**Finding the share of Si replaced by B that gives Si3Ge (Cm) a chosen lattice parameter c**

For Si3Ge (Cm), we search for the share of Si replaced by B at which the lattice parameter c equals 6.6736 Å within 0.0090 Å. All runs use PET-OMat-S in UPET 0.3.1. Only 0, 2.78, 5.56 and 11.11 % are available as settings for the runs.

The search begins at 5.56 %, which gives 6.6929 Å. That is too high, and one run does not show which way to go, so we try 2.78 %. It gives 6.7306 Å.

Since the step went the wrong way, we go to 11.11 % on the other side and get 6.6480 Å. Between the neighbouring settings 5.56 % and 11.11 % the result passes the target 6.6736 Å, but neither run lands within the tolerance. Of the two, 5.56 % gives the closer value, 6.6929 Å. Interpolating linearly, we place the target at roughly 7.9 %.